### A worked search: the effective hole mass of crystals that contain scandium

In this example we had 12 crystals that contain scandium and wanted to find one with an effective hole mass of 0.81 mₑ, within 0.02 mₑ. We calculated the effective hole mass with PBE in Quantum ESPRESSO, one candidate at a time.

Before starting, we collected the band gap of every candidate from earlier calculations, as shown in the following table.

| candidate | structure | band gap (eV) |
|---|---|---|
| YScN2 | P3m1 | 1.422 |
| Sc3AlInN5 | R3m | 0.927 |
| CaYScO4 | I4mm | 3.497 |
| Y6ScInN8 | C2/m | 0.557 |
| Sc2GaN3 | Immm | 0.900 |
| Sc2Al2GaInN6 | Amm2 | 0.780 |
| ScAlAs2 | P-4m2 | 0.882 |
| Y2ScAlN4 | P2/m | 0.323 |
| Y2Sc2InN5 | R3m | 0.630 |
| CaSc2HfO6 | P4/mmm | 1.744 |
| Sc4GaInN6 | Pmmn | 1.032 |
| LaScAl2O6 | R32 | 3.778 |

We used a trend seen in earlier results for crystals that contain scandium: those with a larger band gap mostly had a larger effective hole mass. This guided which candidate we picked.

As the first candidate we took LaScAl2O6. The result was 1.02 mₑ.

The last value was too high, so we looked for a smaller band gap. With 1.744 eV, CaSc2HfO6 fit, and it gave 1.02 mₑ.

Too high. We moved to a crystal with a smaller band gap and chose ScAlAs2, at 0.882 eV. Its result was 0.89 mₑ.

We drew a straight line through the last two results. It reached the target at a band gap of about 0.352 eV, so we took Y2ScAlN4, the closest remaining candidate at 0.323 eV. It gave 0.35 mₑ.

A straight line through the last two results put the target at a band gap of about 0.799 eV. Of the candidates left, Sc2Al2GaInN6 came nearest (0.780 eV), and it gave 0.61 mₑ.

This search did not find a crystal, and it is worth seeing why it stopped. The results so far, read through the search rule, placed the wanted band gap between 0.780 eV and 0.882 eV, and no untried candidate lay in that range. The closest one was ScAlAs2, with 0.89 mₑ. In total the search took five runs.